# Finding the biaxial strain in the (11-20) plane that gives GaBP2 (P3m1) a chosen volume per atom

At what biaxial strain in the (11-20) plane does the volume per atom of GaBP2 (P3m1) reach 15.77 Å³, to within 0.04 Å³? We answer this with calculations using LDA in GPAW. The choice is restricted to -1.6, -0.8, 0, +0.8 and +1.6 %, since these are the only settings at which a run can be made.

The search opens with a run at 0 %, which gives 15.49 Å³. So far the value is too low. Physics gives a clear hint here: stretching a crystal usually gives it more volume. Following that hint, we move to +0.8 % and obtain 15.67 Å³. By a straight-line estimate from the two latest runs, we need about +1.24 %. The closest setting is +1.6 %, which gives 15.85 Å³. Here the search cannot succeed. The target of 15.77 Å³ falls between the results for the adjacent settings +0.8 % and +1.6 %, and neither is within the tolerance. The nearer result belongs to +1.6 % and is 15.85 Å³. A straight-line estimate puts the target at about +1.24 %.